We sought, among 8 crystals that contain silicon, one with a mean nearest-neighbour distance of 2.238 Å, within 0.030 Å. The mean nearest-neighbour distance was calculated for one candidate at a time, using PET-MAD-S 1.6 in UPET. Known values of the mean atomic mass for all candidates are given in the following table.

| candidate | structure | mean atomic mass (u) |
|---|---|---|
| BeSiN2 | Pmn2_1 | 16 |
| Si2Ge3Pb | C222_1 | 80 |
| HfSiO | P4/nmm | 74 |
| Hf2Si3PbN8 | C2 | 54 |
| TaNbW2Si6Ge2 | Pm | 80 |
| Zn2SiO4 | I-42d | 32 |
| HfSi4C5 | I-4 | 35 |
| SiGe | C2/c | 50 |

The choice of the next candidate was based on earlier results for crystals that contain silicon, in which a higher mean atomic mass mostly accompanies a larger mean nearest-neighbour distance.

For Zn2SiO4, the first candidate, the calculated mean nearest-neighbour distance is 1.730 Å. Next, Hf2Si3PbN8 was chosen for its higher mean atomic mass of 54 u, since the previous value was too low. It yields 1.801 Å. With the value below the target, we turned to Si2Ge3Pb, whose mean atomic mass is higher at 80 u, giving 2.464 Å. Assuming a linear relation between the last two points, the target corresponds to a mean atomic mass of roughly 71 u. Among the candidates left, HfSiO is closest at 74 u, and it yields 2.225 Å. Accordingly, this is the crystal being sought, found after four runs.